Which share of Zr replaced by In gives ZrN (rock salt) a mean nearest-neighbour distance of 2.310 Å within 0.002 Å? Runs with PBE in GPAW answer this. Of all settings, only 0, 33.3, 66.7 and 100 % can be used for runs.

At 100 %: 2.348 Å. With the value from the extreme setting too high, the search moves inward to 66.7 %, which gives 2.310 Å. Done: 66.7 %, 2.310 Å, after two runs.